Which strain along [111] under uniaxial stress brings the minimum direct gap of MgO (rock salt) to 6.68 eV? We accept anything within 0.02 eV. To find out, we run G0W0@PBE in VASP. All structures had already been relaxed with PBE. The values here were calculated on those structures. The catch is that runs exist for -3, -1.5, 0, +1.5 and +3 % and for nothing in between.

The search begins at −1.5 %, which gives 6.87 eV. That is too high. One run does not tell us which way to go, so we try −3 %. It gives 6.88 eV. That made things worse. So we try 0 % instead, going the other way. It gives 6.85 eV. Right direction, too small a step. We push on to +1.5 %. The result is 6.67 eV. That is close enough to the target. The search took four runs. Interpolating between the runs, exactly 6.68 eV would come at about +1.42 %.